At which strain along [110] under uniaxial stress does the minimum direct gap of WO3 (P-42_1m) come to 1.271 eV, within 0.008 eV? This question is addressed by optB86b-vdW calculations performed with VASP 6.6.1. The calculations employ structures relaxed in advance with r2SCAN. The settings considered here are limited to 0, +0.5, +1 and +1.5 %.

An initial run at 0 % yields 1.227 eV.

The starting setting lay at the end of the available range and produced a value that was too low. Only settings on one side are thus admissible, and +0.5 %, tested next, gives 1.273 eV.

The result agrees with 1.271 eV to within the tolerance, so the search ends here, after two runs in total.